At which share of Mg replaced by Ag does Mg (Cmcm) reach a volume per atom of 23.0 Å³, within 0.2 Å³? This is determined by calculations with PBE in VASP. The permitted settings are 0, 25, 50, 75 and 100 %. No other values can be requested.

Run 1: 75 %, result 18.1 Å³.

Below target, direction unknown. Next run at 50 %: 18.8 Å³.

Right direction, insufficient step. Next run at 25 %: 20.4 Å³.

The previous step was too small. Going further, to 0 %, gives 22.9 Å³.

This value meets the target within the tolerance, and the search is finished after four runs.

The following table lists every run described above, in order of execution.

| share replaced (%) | volume per atom (Å³) |
|---|---|
| 75 | 18.1 |
| 50 | 18.8 |
| 25 | 20.4 |
| 0 | 22.9 |